Candidates from a set of 8 crystals that contain silicon are calculated one at a time with RPBE in VASP, until one shows a minimum direct gap of 3.37 eV within 0.20 eV. A relaxation with PBEsol provides the crystal structures used here.

The table collects the mean atomic mass of the candidates, which we know before starting.

```
candidate	structure	mean atomic mass (u)
SiO2	P6_222	20.0
SiSnSe4	C2	77.1
RuSi	P2_13	64.6
TiSiN2O	Cc	24.0
MgSiN2	Pna2_1	20.1
SiGeSnCO8	Imm2	30.0
WSiO5	Pm	41.7
SiCO4	P2	17.3
```

In earlier results for crystals that contain silicon, the minimum direct gap is mostly smaller where the mean atomic mass is higher. This guides which candidate we examine next.

1. Starting with TiSiN2O, we find a minimum direct gap of 2.57 eV.
2. To bring the value up, we select SiCO4, whose mean atomic mass of 17.3 u is lower, and obtain 6.76 eV.
3. A linear estimate from the last two points suggests a mean atomic mass near 22.7 u. The closest remaining candidate is MgSiN2, at 20.1 u, giving 4.62 eV.

Search terminated without result. From the results so far and the search rule, the sought crystal should have a mean atomic mass between 20.1 u and 24.0 u. None of the untried candidates falls in this interval. Closest value obtained: 2.57 eV, for TiSiN2O.